Volume per atom of Sr2CuO3 (Immm) as a function of share of O replaced by S

Here the volume per atom of Sr2CuO3 (Immm) should come out at 14.2 Å³, within 0.4 Å³. The unknown is the share of O replaced by S. We search for it with vdW-DF-C09 runs in SIESTA. The available settings are 0, 33.3, 66.7 and 100 %. No others can be run.

The first run is at 100 %. It gives 23.1 Å³. Starting at an extreme setting gave a value that was too high. Only one direction is now open. The next run uses 33.3 % and returns 17.5 Å³. The change was in the right direction but too small. At 0 %, further along, we get 14.3 Å³. That is close enough to 14.2 Å³. The search stops after three runs.